# How the biaxial strain in the (0001) plane must be set to reach the wanted in-plane stress in Ti3Ga (P6_3/mmc)

Find the biaxial strain in the (0001) plane that brings the in-plane stress of Ti3Ga (P6_3/mmc) to 3.726 GPa within 0.400 GPa. Calculations use PBEsol in VASP 6.6.1. Only -1.5, -0.75, +0.75 and +1.5 % may be used as settings for the runs.

The first run, at -0.75 %, gives -2.043 GPa. So far the result is too low, and more stretching needs more tensile stress. This points to +1.5 %, where we obtain 3.454 GPa. This is within the tolerance of the target, so the search ends here.